The question for WMoS4 (Pm) is this: at which biaxial strain in the (001) plane does its band gap come to 0.808 eV, within 0.010 eV? Calculations with PBE+D3(BJ) in VASP will tell us. Here the choice is limited: a run can be performed at 0, +0.75, +1.5 and +2.25 %, and at no other setting.

We begin at 0 %, where the calculation yields 0.843 eV.

A value that is too high at an end of the range tells us which way to go, since settings exist on one side only. The next step is +1.5 %, and this run gives 0.731 eV.

A straight line through the last two runs reaches the target at about +0.47 %. The nearest available setting is +0.75 %, which gives 0.807 eV.

The result therefore lies close enough to the target of 0.808 eV, and we stop after three runs.